We sought the thickness of a film with (001) faces at which the mean nearest-neighbour distance of HfN (rock salt) reached 2.2124 Å to within 0.0010 Å, using PET-MAD-S 1.6 calculations in UPET. The search was limited to the settings for which runs were possible, namely 6.8, 11.3, 15.9 and 20.4 Å.

The first run, at 20.4 Å, gave 2.2304 Å. Because the first run, at an extreme setting, already gave a value that was too high, the search could only move in one direction. 15.9 Å came next and gave 2.2204 Å.

The previous step fell short, so 11.3 Å, further along, came next. It gave 2.2130 Å. That result lay close enough to the target of 2.2124 Å, so no further runs were made.